Among 11 crystals of space group Pm, we search for one whose formation energy equals -2.57 eV/atom to within 0.03 eV/atom. Each candidate is calculated in turn with PBE+D3(BJ) in VASP 6.6.1.

Each candidate's volume per atom is known from earlier calculations. These values are shown below.

```
candidate    volume per atom (Å³)
W4Te5Se3                   22.985
W4Te7Se                    24.149
Mo4Te7Se                   23.703
Sb8Te5SeS6                 27.554
VInP2Br2                   21.079
GaGeSnSb3S8                23.707
Sn4Te7Se                   30.267
W4Se7S                     19.569
TaNb2VO10                  12.336
GaIn3Se3S                  27.325
NbWSe2S2                   19.120
```

Earlier results for crystals of space group Pm show that those with a larger volume per atom mostly have a higher formation energy. This trend guides the choice among the candidates.

The search starts with VInP2Br2, whose formation energy is found to be -0.30 eV/atom. Since the value is too high, we move to a crystal with a smaller volume per atom, namely TaNb2VO10 at 12.336 Å³. Its result is -2.56 eV/atom. Since this result falls within the tolerance, this is the crystal that was sought, found after two runs.